## Crystals that contain silicon: selection by band gap

Which of 13 crystals that contain silicon has a band gap of 5.549 eV, within 0.200 eV? To answer this, the band gap is calculated for one candidate at a time with vdW-DF2 in SIESTA. The geometries come from an earlier relaxation with PBEsol.

The table below gives the mean atomic mass of each candidate, which is available in advance.

| candidate | structure | mean atomic mass (u) |
|---|---|---|
| CoNiSiGe | Pmc2_1 | 55 |
| HfPtSi | Pnma | 134 |
| YPd2Si2 | I4/mmm | 72 |
| ScGaSi2O7 | C2 | 26 |
| ZrHfTi2Si4 | Pm | 60 |
| ZnSiO3 | R-3 | 28 |
| Si6Ge7Sn | R3 | 57 |
| SiO2 | rutile | 20 |
| Si7Ge | R3m | 34 |
| ScInSi2O7 | C2 | 30 |
| TiNi3PtSi | P3m1 | 75 |
| Sc2GaInSi4O14 | C2 | 28 |
| NiPtSi2 | P4mm | 77 |

Earlier results for crystals that contain silicon show that those with a higher mean atomic mass mostly have a smaller band gap, and this guides the choice.

1. The first candidate is ScInSi2O7, with a calculated band gap of 3.582 eV.
2. Since the result falls short of the target, the next candidate is SiO2, with a lower mean atomic mass of 20 u. Its result is 5.633 eV.

This crystal is therefore the one sought, and the search ends.